## Selecting from crystals of space group Fmm2 by band gap

Among 10 crystals of space group Fmm2, one with a band gap of 1.140 eV (tolerance 0.080 eV) is sought. Each candidate is calculated separately, GFN1-xTB in tblite.

From earlier calculations, the mean nearest-neighbour distance of each candidate is known:

```
candidate  mean nearest-neighbour distance (Å)
InB6N7                                  1.4887
AlB7P8                                  1.9089
B8AsN7                                  1.5006
AlB6AsN6                                1.4969
BP                                      1.8615
AlB6As7                                 1.9567
AlB4As5                                 2.1136
SiC3                                    1.6701
B8PN7                                   1.4879
BN                                      1.4461
```

For crystals of space group Fmm2, earlier results link mean nearest-neighbour distance and band gap: where the mean nearest-neighbour distance is larger, the band gap is mostly smaller. This sets the order of the search.

Run 1, BP: 0.416 eV. To bring the value up, B8AsN7 is chosen for its smaller mean nearest-neighbour distance (1.5006 Å). Result: 1.094 eV. This crystal is the one that was looked for, and the search ends.